Searching crystals that contain tellurium for a target cohesive energy

The task is to find, among 14 crystals that contain tellurium, the one with a cohesive energy of 3.31 eV/atom within 0.04 eV/atom. Calculations with AFQMC in the unnamed plane-wave code treat the candidates one by one. The calculations use crystal structures relaxed beforehand with another method, r2SCAN.

The following table lists the mean atomic mass of each candidate, which is already known.

| candidate | structure | mean atomic mass (u) |
|---|---|---|
| LiInTe2 | P3m1 | 94.2 |
| ZnBeTe2 | R3m | 82.4 |
| In2TeS4 | I4/m | 69.4 |
| MgTe | NiAs type | 76.0 |
| HgZnTe2 | P-4m2 | 130.3 |
| ZnTe | zinc blende | 96.5 |
| ZnCdTeSe | Pmm2 | 96.1 |
| TeSeO6 | R-3 | 37.8 |
| MgCdTe2 | P-3m1 | 98.0 |
| LiAlTe2 | P3m1 | 72.3 |
| InTlTeS4 | I-4 | 82.1 |
| TeSO6 | R-3 | 32.0 |
| CaTe | NiAs type | 83.8 |
| TeO3 | R-3c | 43.9 |

Earlier results for crystals that contain tellurium show that those with a higher mean atomic mass mostly have a lower cohesive energy. This guides the choice of candidates.

1. Starting with MgTe, the search obtains 3.03 eV/atom.
2. The result falls short of the target. The search moves to a lower mean atomic mass and takes In2TeS4 (69.4 u), which gives 3.28 eV/atom.

This crystal meets the target of 3.31 eV/atom, so no further candidate follows.